# Finding the pressure that gives Zr (hcp) its target mean nearest-neighbour distance

We want the pressure at which the mean nearest-neighbour distance of Zr (hcp) comes to 3.1404 Å, give or take 0.0020 Å. Calculations with EAM in LAMMPS 22 Jul 2025 should tell us. The choice is restricted to the settings we can actually run, which are 0, 2, 4 and 6 GPa.

Starting point: 0 GPa, which gives 3.1879 Å. So far the result is too high. We know that pressure usually brings the atoms closer together, so that points to 2 GPa as the next setting. It gives 3.1697 Å. From the last two runs, a linear estimate lands at about 5.2 GPa. The closest setting we can use is 6 GPa. Result: 3.1416 Å. That result is within the tolerance, which wraps up the search after three runs.